Using PBEsol in VASP, we look for the pressure that brings the static permittivity of CsBr (rock salt) to 4.70, allowing a tolerance of 0.05. No settings other than 0, 1, 2 and 3 GPa were considered in the runs.

At 0 GPa, the initial run returns 5.71. A value that is too high at the very end of the range leaves only one direction open. The search accordingly moves to 1 GPa, where the result is 5.12. A linear estimate from the last two results places the target near 1.7 GPa. We therefore run at 2 GPa, the closest available setting, and obtain 4.85. From a linear estimate based on the last two runs, the target should lie near 2.6 GPa. A run at the nearest available setting, 3 GPa, gives 4.70. The value falls within the tolerance, and the search stops here, having used four runs.